Among 14 crystals of space group Imm2, which one reaches a Debye temperature of 161 K, within 20 K? We calculate the Debye temperature with MACE-MPA-0 in MACE, candidate by candidate. Earlier calculations give the volume per atom of each candidate. The table lists these values.

```
candidate   volume per atom (Å³)
ZrHfTiN3                    11.3
MgZn4S5                     20.8
V2SiSnO8                    10.3
MgZn2Hg2S5                  23.3
Al5CoPd3                    14.3
NbRhIr2O8                   11.4
CoNi2Cu4                    11.5
NbMoN2                      10.5
Ta3WN4                      10.6
CoNiPdSi6                   14.1
Zn2Hg2PbS5                  25.1
ZnCdNiO3                    13.7
Al2CoRh                     12.6
Ga2In3P5                    24.3
```

Earlier results for crystals of space group Imm2 show a trend. Those with a larger volume per atom mostly have a lower Debye temperature. We use this to guide the choice. The first candidate is MgZn4S5. Its Debye temperature comes out as 337 K. Too high. The next choice is Zn2Hg2PbS5, whose volume per atom is larger, at 25.1 Å³. Its result is 163 K. That crystal meets the target of 161 K. The search ends after two runs.